Which biaxial strain in the (11-20) plane gives GeSn2Te3 (P-3m1) the wanted volume per atom

The target is a volume per atom of 30.875 Å³ for GeSn2Te3 (P-3m1), within 0.090 Å³, and the setting to find is the biaxial strain in the (11-20) plane. The runs used PBE in the unnamed plane-wave code. The available settings for runs are -2, -1, 0, +1 and +2 %, and no others.

I started at 0 %, which gives 31.031 Å³.

The value so far is too high. Since stretching a crystal usually gives it more volume, the next run was -2 %, which gave 30.232 Å³.

With the target between the results at -2 % and 0 %, the next setting is -1 %, giving 30.600 Å³.

No setting reaches the target of 30.875 Å³ within the tolerance. The target lies between the results for -1 % and 0 %, which are neighbouring settings, but neither result is close enough. The closest is 0 %, at 31.031 Å³. A straight line between the two results reaches 30.875 Å³ at about -0.4 %.

The runs above, in the order they were done:

\begin{tabular}{lr}
\hline
strain (\%) & volume per atom (Å³) \\
\hline
0 & 31.031 \\
-2 & 30.232 \\
-1 & 30.600 \\
\hline
\end{tabular}